At which strain along [100] under uniaxial stress does the band gap of MgPbS2 (Pmmn) come to 1.564 eV, within 0.010 eV? We answered this with HSE06@PBE calculations in GPAW 26.7.0. Structural relaxation had been done with PBEsol before these calculations. Only -2, -1, 0, +1 and +2 % are available as settings for the runs.

We started at +2 %. This gives 1.766 eV. An extreme setting was tried first. It gave a value that was too high, which left settings on one side only. The second run, with +1 %, gave 1.716 eV.

A straight line through the last two runs points to about -2.0 %. The run at -2 %, the nearest setting, gives 1.557 eV. The search stops here, since the result matches 1.564 eV within the tolerance.